For 11 crystals that contain indium I look for a minimum optical phonon frequency of 55.63 cm⁻¹, allowing 2.00 cm⁻¹. The minimum optical phonon frequency is calculated in UPET 0.3.1 with PET-OMat-S, one candidate after another. Earlier calculations give the following values of bulk modulus for the candidates.

```
candidate          bulk modulus (GPa)
Hf4AlInC2 (P-6m2)                 132
AlGa2InSb4 (Pm)                    42
VIn2CS (P-6m2)                     75
InFeBi2O6 (R3)                     99
NaInPtPb (F-43m)                   62
Ta4AlInC2 (P-6m2)                 178
GaIn2Sb2As (Imm2)                  42
GaIn3Bi2Sb2 (Cm)                   33
In2NiAgAu (P3m1)                   85
In2Cu2Au (P3m1)                    82
GaIn2As3 (P3m1)                    52
```

In earlier results for crystals that contain indium, crystals with a higher bulk modulus mostly had a higher minimum optical phonon frequency. I rely on this when picking the next candidate.

A first calculation, for GaIn3Bi2Sb2, gives a minimum optical phonon frequency of 16.47 cm⁻¹.

Too low. I therefore pick InFeBi2O6, whose bulk modulus is higher at 99 GPa, and obtain 82.64 cm⁻¹.

On a straight line through the last two results the target lies at a bulk modulus of about 72 GPa, so I go to VIn2CS, which comes nearest among the rest at 75 GPa. It yields 23.78 cm⁻¹.

The linear estimate through the last two points is a bulk modulus of 88 GPa. The nearest candidate still open is In2NiAgAu, with 85 GPa. The result is 55.64 cm⁻¹.

With this result the crystal matches the target, and I stop.